Problem: which of 10 crystals that contain zinc has a band gap of 2.60 eV, within 0.10 eV? We calculate the band gap one candidate at a time, with HSE06 in VASP. The geometries used here come from an earlier relaxation with PBE.

The mean atomic mass of each candidate is already known. It is listed below.

| candidate | mean atomic mass (u) |
|---|---|
| LiZnN (P-43m) | 28.8 |
| MgZn2O3 (Cmc2_1) | 33.8 |
| Li2ZnCdAs2 (P-4m2) | 56.9 |
| Zn2TeSe (P-4m2) | 84.3 |
| Y2ZnO4 (R3m) | 43.9 |
| MgZnSe2 (P6_3mc) | 61.9 |
| Zn2NiO3 (P-3m1) | 39.6 |
| ZnPbS2 (R-3m) | 84.2 |
| ZnSiN2 (Pna2_1) | 30.4 |
| ZnCd3TeSe3 (R3m) | 95.9 |

We can use a trend found in earlier results for crystals that contain zinc. In these crystals, the band gap is mostly smaller where the mean atomic mass is higher. That guides our choice. The first candidate is ZnPbS2. Its band gap comes out as 0.77 eV. We are below the target. We therefore move to a lower mean atomic mass. The candidate Y2ZnO4 has 43.9 u and gives 3.83 eV. A linear estimate from the last two results suggests a mean atomic mass of about 60.1 u. Among those left, MgZnSe2 is nearest, at 61.9 u. Its result is 2.62 eV. The result agrees with the target 2.60 eV within the tolerance. The search ends with this crystal after three runs.